Which of 9 crystals of space group P4/mmm has a maximum zone-centre phonon frequency without LO shift of 260.46 cm⁻¹, within 4.00 cm⁻¹? To find out, I calculated the maximum zone-centre phonon frequency without LO shift with PBE in CP2K for one candidate after another. The mean atomic mass of each candidate was already known. I list it below.

| candidate | mean atomic mass (u) |
|---|---|
| HfRuSe4 | 99.2 |
| TaNbRu2 | 119.0 |
| TiTaAl2 | 70.7 |
| ZrZn2Al | 62.2 |
| Al2CuIr | 77.4 |
| LiBi | 108.0 |
| Y6SnPb | 107.4 |
| BaCaCu2Se4 | 77.5 |
| CuAu | 130.3 |

The choice of candidates follows earlier results for crystals of space group P4/mmm: there, those whose mean atomic mass is higher mostly have a maximum zone-centre phonon frequency without LO shift that is lower.

The search began with CuAu, which gave a maximum zone-centre phonon frequency without LO shift of 198.52 cm⁻¹. That is too low, so I moved to a crystal with a lower mean atomic mass: LiBi, at 108.0 u. It gave 259.73 cm⁻¹. LiBi gives 259.73 cm⁻¹, close enough to 260.46 cm⁻¹. In total I needed two runs.